Finding the strain along [010] under uniaxial stress that gives Al5GaSb4P2 (Cm) a desired minimum direct gap

To find out which strain along [010] under uniaxial stress gives Al5GaSb4P2 (Cm) a minimum direct gap of 0.436 eV, within 0.002 eV, we carry out a series of PBEsol calculations in Quantum ESPRESSO 7.5. Calculations are available only at the following settings: 0, +1.5, +3 and +4.5 %.

The first run, at +4.5 %, gives 0.264 eV. The opening run was placed at the edge of the range of settings. Its result fell short of the target, which leaves only the settings on one side to explore. Moving to +3 % gives 0.346 eV. A straight line through the last two runs reaches the target at about +1.4 %. The nearest available setting is +1.5 %, which gives 0.431 eV. Continuing in the same direction to 0 % gives 0.435 eV, as the previous step had not gone far enough. With that, the target is met within the tolerance, and the search ends.